**Matching a wanted minimum direct gap within a set of crystals of space group Pm**

We want to find, among 11 crystals of space group Pm, a crystal whose minimum direct gap is 2.01 eV, allowing 0.07 eV. The minimum direct gap is calculated for one candidate after another with LDA in GPAW 26.7.0. For the structures themselves we relied on a previous relaxation with PBE.

For every candidate we already have the mean atomic mass, and the table gives it.

| candidate | mean atomic mass (u) |
|---|---|
| Ga3In4BN8 | 49.46 |
| YAlGa2N4 | 38.92 |
| AlGa5As5P | 65.10 |
| Zr3Si3N8 | 33.57 |
| Al3InN4 | 31.47 |
| ScAlGa2N4 | 33.43 |
| Sc3Al3In2N8 | 34.84 |
| ZnCdTeSe | 96.09 |
| Si5Ge3 | 44.79 |
| ZrSiGeN4 | 35.42 |
| Pb2TeS | 143.51 |

For crystals of space group Pm, earlier results suggest that where the mean atomic mass is higher, the minimum direct gap is mostly smaller. That points us toward the next candidate.

Our first choice is Sc3Al3In2N8. The result is 1.70 eV.

The value falls short, so we go to Al3InN4, whose mean atomic mass of 31.47 u is lower. We obtain 2.02 eV.

That matches the target of 2.01 eV, so this crystal is the one sought.